This section asks what share of Sb replaced by As brings the shear modulus of Al3GaSb4 (P-43m) to 35.92 GPa. A tolerance of 0.60 GPa applies, and the calculations use r2SCAN in VASP. No settings other than 0, 25, 50, 75 and 100 % can be run.

The search begins at 0 %, which yields 32.65 GPa.
The first run used an extreme setting, and its value was too low. Only settings on one side therefore remain. The next run uses 25 %. It gives 35.50 GPa.
With this value the target is reached within the tolerance. The search is complete.